Which biaxial strain in the (001) plane gives Zr2SiGeO8 (I-4) a volume per atom of 10.123 Å³, to a tolerance of 0.020 Å³? Runs with rigid-ion Morse in LAMMPS settle the question. Runs can be performed only at -3, -2, -1 and 0 %.

At 0 %, the starting point, the result is 10.248 Å³. The last value was too high, and stretching a crystal usually gives it more volume. Accordingly, -2 % is tried next and yields 9.987 Å³. Drawing a straight line through the two latest results gives roughly -1.0 %. The run is made at -1 %, the nearest available, and returns 10.116 Å³. That result lies within the tolerance, and the search is complete.